Finding the right pressure for a chosen volume per atom in AlCuRuW (Pmmm)

We look for the pressure that gives AlCuRuW (Pmmm) a volume per atom of 13.67 Å³, within 0.02 Å³. Each run is an r2SCAN calculation in VASP 6.6.1. Runs were possible at a fixed set of settings only. These were 0, 2.5, 5 and 7.5 GPa.

The search begins at 0 GPa, with a result of 13.95 Å³. The current value is too high. Here the physics helps, since pressure lowers the volume per atom. The next setting is therefore 5 GPa. It gives 13.66 Å³. That meets the target of 13.67 Å³, so the search is over.